## Finding the strain along [001] under uniaxial stress at which BAs (zinc blende) reaches a target longitudinal speed of sound

Here the task is to find which strain along [001] under uniaxial stress gives BAs (zinc blende) a longitudinal speed of sound of 7.68 km/s, within 0.01 km/s, and PBEsol calculations in Quantum ESPRESSO do the work. What we have to work with is a fixed set of settings, namely 0, +0.8, +1.6 and +2.4 %.

The first run is at 0 %, and it comes out at 7.70 km/s.
The first run lay at the limit of the available settings, and its value is too high. Of the settings left, +1.6 % is taken next. The result is 7.65 km/s.
Drawing a straight line through the last two points puts the target near +0.64 %, so we go to +0.8 %, the closest available setting, and get 7.68 km/s.
That is within the tolerance of the target, so the search stops here.